To find which of 13 crystals of space group R3m has a minimum optical phonon frequency of 75.2 cm⁻¹ within 5.0 cm⁻¹, we run PET-MAD-S 1.6 calculations in UPET, one candidate at a time. The volume per atom of every candidate is already known from earlier calculations. The table below collects these values.

```
candidate    volume per atom (Å³)
ScAl2GaN4                   9.293
HfMoSiN                    13.723
CdSnN2                     15.773
GaInAsP                    24.296
ZrHf2Ti2N5                 10.908
Au4PbP10                   20.568
VWPC                       11.998
TlBiTeSe                   32.961
VInC2                      13.914
Zn3Cd4Te6Se                31.351
TiSn3TeS7                  24.141
Hf2Mo2C3N                  11.161
Zn2Cd2HgS5                 23.106
```

Looking at earlier results for crystals of space group R3m, a larger volume per atom usually comes with a lower minimum optical phonon frequency. The search makes use of this. Our first calculation, for Zn2Cd2HgS5, yields 21.0 cm⁻¹. Since the result is below the target, the next candidate should have a smaller volume per atom. We pick CdSnN2 (15.773 Å³), which gives 72.6 cm⁻¹. That makes it the crystal the search was after, and it ends after two runs.